## Finding a crystal with a set mean nearest-neighbour distance among crystals that contain yttrium

Using MACE-MPA-0 in MACE, I calculate the mean nearest-neighbour distance of one candidate at a time, looking among 14 crystals that contain yttrium for a value of 2.2686 Å within 0.0300 Å.

Below, I list the known mean atomic mass of every candidate.

| candidate | mean atomic mass (u) |
|---|---|
| Y4Pt4Ge3Sn (P-43m) | 122.7 |
| YCo3Ir2 (P6/mmm) | 108.4 |
| YInPdO4 (I4mm) | 53.4 |
| YSc4GaN6 (P4mm) | 35.2 |
| Y2CdS4 (spinel) | 59.8 |
| NaYZr2O6 (Amm2) | 39.0 |
| Y2Si3O9 (P6_3/mcm) | 29.0 |
| Y2AlRuO6 (P4/mmm) | 40.2 |
| YAl3Ru2 (P6/mmm) | 62.0 |
| La3Lu4YO12 (Pm) | 69.9 |
| Y2Sc2GaN5 (R3m) | 40.7 |
| YAl3P2N2 (Cm) | 32.5 |
| Y2O3 (C2/m) | 45.2 |
| YGa3O6 (R3) | 39.4 |

Guide for the choice: in earlier results for crystals that contain yttrium, crystals with a higher mean atomic mass have mostly had a larger mean nearest-neighbour distance.

Starting with NaYZr2O6, I obtain 2.1011 Å. Too low. I pick Y2CdS4, with a higher mean atomic mass of 59.8 u, and get 2.6444 Å. From a straight line through the two latest results, the target lies near a mean atomic mass of 45.4 u. Y2O3, with 45.2 u, is closest and gives 2.2506 Å. This crystal meets the target, which ends the search after three runs.